### Search among crystals that contain antimony for a crystal with a specified minimum direct gap

To identify a crystal with a minimum direct gap of 2.9 eV (tolerance 0.1 eV) among 10 crystals that contain antimony, mBJ calculations were run in VASP 6.6.1 for one candidate at a time. Structural relaxation had been carried out beforehand with PBE, and those structures were used without change. For all candidates, the mean atomic mass had been determined previously. The values are listed below.

| candidate | mean atomic mass (u) |
|---|---|
| PbBiSbO6 (P312) | 70 |
| Pb4BiSb3O14 (R-3m) | 74 |
| In6SbAs4P (R3) | 95 |
| AlIn3Sb4 (Amm2) | 107 |
| CsSbH2O4 (P2_1) | 40 |
| AlGa2SbP2 (P3m1) | 58 |
| Na2Sb2SeO3 (Imm2) | 52 |
| AlSb (zinc blende) | 74 |
| Ta3SbO10 (Pm) | 59 |
| Al3SbAs2 (P3m1) | 59 |

Earlier results for crystals that contain antimony showed that those with a higher mean atomic mass mostly had a smaller minimum direct gap. This guided the choice of candidates.

For Al3SbAs2, the first crystal calculated, the result was 1.3 eV.

The next candidate, Na2Sb2SeO3, was chosen for its lower mean atomic mass of 52 u, because the previous value was too low. It gave 1.7 eV.

Since the value fell short of the target, the next candidate had a lower mean atomic mass. This was CsSbH2O4 (40 u), which gave 5.0 eV.

The search ended without a match. From the results obtained and the rule that guided the search, the mean atomic mass of the wanted crystal was expected to lie between 40 u and 52 u, but none of the untried candidates fell in that range. The closest result was that of Na2Sb2SeO3, at 1.7 eV.